To find which of 14 crystals of three elements reaches a minimum direct gap of 1.259 eV within 0.200 eV, the candidates are calculated one after another with SIESTA 5.4.2 at the LDA level.

The table below gives the mean atomic mass of each candidate, which is known beforehand.

```
candidate             mean atomic mass (u)
AlInP2 (Pmc2_1)                      50.94
AgNbO3 (P4mm)                        49.75
BaCu2O2 (I4_1/amd)                   59.28
Na2NiO2 (Immm)                       27.33
Cd4HgSe5 (I-4m2)                    104.51
ScAl3O6 (R3)                         22.19
LiZnP (half-Heusler)                 34.43
InAlN2 (P-6m2)                       42.45
CsNa2Bi (Heusler)                    96.97
CdPbS2 (R3m)                         95.93
GeSnO4 (I4_1/a)                      42.56
Li7TaO6 (R3)                         23.25
Cd4HgS5 (Imm2)                       81.05
Sn2SeS (Pmn2_1)                      87.11
```

For crystals of three elements, earlier results show that the mean atomic mass and the minimum direct gap mostly move in opposite directions, with a higher mean atomic mass usually coinciding with a smaller minimum direct gap, and the search made use of this.

Beginning with Cd4HgSe5, one obtains a minimum direct gap of 0.210 eV. Since the target is undershot, the next candidate is Sn2SeS, whose mean atomic mass is lower at 87.11 u, and it returns 0.537 eV. A straight line through the last two points indicates a mean atomic mass of about 48.69 u, and AgNbO3, whose mean atomic mass of 49.75 u is the nearest among the rest, returns 1.534 eV. The linear estimate points to a mean atomic mass of about 60.05 u, and among the crystals still available BaCu2O2, at 59.28 u, lies closest. It gives 1.351 eV. As this result meets the target within the tolerance, this crystal is the one being looked for, and the search was complete after four runs.